The aim is to find the volume per atom at which Pd (diamond) has a pressure of -1.6 GPa, to within 0.6 GPa. Each run uses PBEsol in VASP. Runs can be performed at 20.248, 22.089, 22.962, 23.93, 24.851 and 25.771 Å³ and at no other settings.

The first run, at 22.089 Å³, gives 3.2 GPa. The current result is too high, and a smaller volume means a higher pressure. This points to 22.962 Å³ as the next setting. The run there gives -0.5 GPa. The value moved toward the target without reaching it, so the search continues to 23.93 Å³. There the result is -3.3 GPa. No setting meets the tolerance. The target of -1.6 GPa lies between the results for 22.962 Å³ and 23.93 Å³, which are neighbouring settings, but neither result is close enough. The closer is 22.962 Å³, with -0.5 GPa. A straight line between the two results reaches the target at about 23.34 Å³.